The aim is to find, among 10 crystals that contain sodium, one with a band gap of 2.06 eV, give or take 0.30 eV. Candidates are calculated one by one with G0W0@PBE in VASP. Structure relaxation was done separately, with PBEsol, ahead of the calculations reported here.

The mean atomic mass of each candidate is already known and is listed below.

```
candidate           mean atomic mass (u)
KNa2AlF6 (Fm-3m)                      23
CsNaF2 (P4/mmm)                       48
KNaPdH4 (I-4m2)                       25
NaBr (rock salt)                      51
NaLiSi4N6 (Cm)                        19
RbNaLi2Se4 (P-6m2)                    55
Na2SnAs2S6 (P-3)                      46
NaHO (P2_1/m)                         13
NaSbTe2 (P3m1)                       100
NaHF2 (I4/mcm)                        15
```

For crystals that contain sodium, earlier data suggest the mean atomic mass and the band gap mostly move in opposite directions: a higher mean atomic mass usually means a smaller band gap. This steers the search.

1. We start with NaHF2. Its band gap comes out at 11.39 eV.
2. Above target. Next is RbNaLi2Se4, chosen for its higher mean atomic mass (55 u), and it gives 1.66 eV.
3. By a straight line through the two latest points, the target corresponds to a mean atomic mass of about 53 u. We pick NaBr, at 51 u, and get 6.74 eV.

Result: no crystal found. The expected mean atomic mass is somewhere between 51 u and 55 u, going by the data so far and the rule used to pick candidates. No untried candidate lies in that interval. For reference, the closest value came from RbNaLi2Se4: 1.66 eV.